Setting the electron affinity of Hf2Se3S (single layer) by biaxial strain in its plane

At what biaxial strain in its plane does the electron affinity of Hf2Se3S (single layer) come to 4.97 eV, to within 0.01 eV? I looked for it with PBEsol, run in SIESTA. The crystal structures had been relaxed beforehand with PBE, a different method from the one used here. I can only run it at 0, +1.5, +3 and +6 %.

The first run, at +3 %, gives 5.06 eV. The value is above the target. With a single run the direction is unclear, so I tried +1.5 %. That gives 5.10 eV. A linear estimate through the last two runs points to about +6.4 %. +6 % is the nearest setting available, and it gives 4.97 eV. This is close enough to 4.97 eV. The search ends after three runs.